### Finding the biaxial strain in the (001) plane that gives Al4GaSbP4 (Cm) a chosen mean nearest-neighbour distance

The task is to find the biaxial strain in the (001) plane at which Al4GaSbP4 (Cm) has a mean nearest-neighbour distance of 2.357 Å, within 0.002 Å. Calculations with GFN1-xTB, run in tblite, provide the answer. The available runs cover -4.5, -3, -1.5 and 0 % and nothing in between.

Starting from 0 %, the calculation gives 2.390 Å. The value so far is too high. Since stretching a crystal usually moves its atoms apart, the next setting to try is -3 %, which gives 2.369 Å. Drawing a straight line through the last two points puts the target near -4.7 %. The closest setting we can use is -4.5 %, and it yields 2.358 Å. This result falls inside the tolerance, and the search stops here.